Problem: at which biaxial strain in the (001) plane does the minimum direct gap of K2Te (antifluorite) reach 2.263 eV, to within 0.007 eV? This is answered by calculations with PBEsol in VASP. The available settings are -2, -1, 0, +1 and +2 %. Runs cannot be performed anywhere else.

Run 1 at 0 %: 2.218 eV.

The result is too low. To find the direction a second run is needed: at -1 % it gives 2.242 eV.

A linear estimate from the last two runs puts the target near -1.9 %. We take the closest setting, -2 %, and obtain 2.264 eV.

The result agrees with the target of 2.263 eV within the tolerance, so no further runs are needed.